**Screening silicon-doped crystals for a given substitution energy**

Which of 12 silicon-doped crystals has a substitution energy of 1.092 eV, within 0.200 eV? The substitution energy is calculated with HSE06 in the unnamed plane-wave code, one candidate at a time. The table below gives the change in volume per atom of every candidate. These values come from earlier calculations.

| candidate | crystal structure | defect | change in volume (%) |
|---|---|---|---|
| Ti5Al2C3 | R-3m | Si-doped, cell of 40 atoms | −0.885 |
| SrTiO3 | I4/mcm | Si-doped, cell of 40 atoms | 6.215 |
| MgGa3Ni4 | R-3m | Si-doped, cell of 32 atoms | −0.395 |
| Ti8C5 | R-3m | Si-doped, cell of 26 atoms | 3.881 |
| Rh | fcc | Si-doped, cell of 27 atoms | −0.333 |
| Al5Mo | R-3c | Si-doped, cell of 48 atoms | −0.417 |
| Al3Cu2 | P-3m1 | Si-doped, cell of 30 atoms | −0.015 |
| ZnTe | zinc blende | Si-doped, cell of 32 atoms | 1.579 |
| Ba3SnO | Pm-3m | Si-doped, cell of 35 atoms | −0.826 |
| GeS2 | I-42d | Si-doped, cell of 48 atoms | −0.535 |
| YC2 | I4/mmm | Si-doped, cell of 24 atoms | 2.479 |
| Pd | fcc | Si-doped, cell of 27 atoms | −0.871 |

The choice follows a trend seen in earlier results for silicon-doped crystals. Those with a larger change in volume per atom mostly have a higher substitution energy.

Si-doped Ti8C5 is calculated first. It gives 4.098 eV. Too high. The next candidate should have a smaller change in volume per atom. Si-doped ZnTe, at 1.579 %, gives 2.970 eV. The value exceeds the target. A smaller change in volume per atom is called for. Si-doped Al3Cu2 has −0.015 % and gives 1.060 eV. This is the crystal that was sought.